This search concerned the pressure needed for Ce (fcc) to reach a density of 9.09 g/cm³, within 0.07 g/cm³. The density was calculated with PBE, using the unnamed plane-wave code. The calculations were restricted to the settings -2, -1, 0, 0.3, 0.7, 1.5, 3, 5, 7.5 and 10 GPa, and no other values were accessible.

The search began at 0 GPa, which gave 8.79 g/cm³. Because pressure raises the density, and the value obtained so far was too low, the appropriate next setting was 0.7 GPa. It gave 8.94 g/cm³. A straight line through the last two runs reached the target at about 1.40 GPa. The nearest available setting was 1.5 GPa, which gave 9.11 g/cm³. The search was therefore finished, having reached 9.09 g/cm³ within the tolerance.

All runs described above are listed below in the order in which they were carried out.

| pressure (GPa) | density (g/cm³) |
|---|---|
| 0 | 8.79 |
| 0.7 | 8.94 |
| 1.5 | 9.11 |